The task is to find which of 10 crystals that contain aluminium has a formation energy of -0.48 eV/atom, within 0.10 eV/atom. The formation energy is computed with MACE-MPA-0 in MACE, one candidate at a time. Previous calculations provide the mean nearest-neighbour distance for every candidate:

```json
[
  {"candidate": "Al6SbN5", "structure": "Cm", "mean nearest-neighbour distance (Å)": 1.94},
  {"candidate": "Al7GaNi4", "structure": "R3m", "mean nearest-neighbour distance (Å)": 2.45},
  {"candidate": "LuAl3O6", "structure": "R-3", "mean nearest-neighbour distance (Å)": 1.92},
  {"candidate": "TiTaAl4Co6", "structure": "Pmm2", "mean nearest-neighbour distance (Å)": 2.51},
  {"candidate": "ZrAl2O5", "structure": "Cmcm", "mean nearest-neighbour distance (Å)": 1.90},
  {"candidate": "AlGaMo6", "structure": "Pm-3", "mean nearest-neighbour distance (Å)": 2.55},
  {"candidate": "Al5Co2PtRu2", "structure": "P4mm", "mean nearest-neighbour distance (Å)": 2.54},
  {"candidate": "Nb3Al4Co3Cu2", "structure": "C222", "mean nearest-neighbour distance (Å)": 2.57},
  {"candidate": "Zr4HfAlN6", "structure": "Pm", "mean nearest-neighbour distance (Å)": 2.20},
  {"candidate": "Al3InSb4", "structure": "Pmm2", "mean nearest-neighbour distance (Å)": 2.70}
]
```

We rely on a trend seen earlier for crystals that contain aluminium: where the mean nearest-neighbour distance is larger, the formation energy is mostly higher as well. This helps decide which candidate comes next.

First up is Nb3Al4Co3Cu2, with a calculated formation energy of -0.07 eV/atom.

To bring the value down toward the target, we try a smaller mean nearest-neighbour distance. Al7GaNi4, at 2.45 Å, gives -0.44 eV/atom.

This crystal falls within the tolerance of the target, so the search ends with it.